# Finding the pressure that gives SrO (CsCl type) the wanted mean nearest-neighbour distance

To find out which pressure brought the mean nearest-neighbour distance of SrO (CsCl type) to 2.624 Å (within 0.007 Å), I did a series of calculations in MACE with MACE-MPA-0+D3(BJ). Runs were possible at 0, 5, 10, 15 and 20 GPa and at no other settings.

At 15 GPa, the first result was 2.596 Å. Since pressure usually brings the atoms closer together and the current value was too low, the next run went to 5 GPa. That run gave 2.662 Å. A linear estimate from the previous two points gave about 10.8 GPa. I ran the nearest available setting, 10 GPa, which gave 2.626 Å. That matched the target of 2.624 Å within the tolerance, so I stopped.